The biaxial strain in its plane is sought at which the mean nearest-neighbour distance of GeSb2Te4 (single layer) comes to 2.993 Å, to within 0.002 Å. Runs use PBE with CP2K. The answer is limited to the computed settings, which are -2, -1, 0, +1 and +2 %.

A first calculation at 0 % yields 3.003 Å. The last result is too high. As stretching a crystal usually moves its atoms apart, the next candidate is −2 %, whose run gives 2.981 Å. The last two results, joined by a straight line, point to about −0.9 %. At −1 %, the nearest setting, the result is 2.992 Å. The result lies within the tolerance, and the search stops here.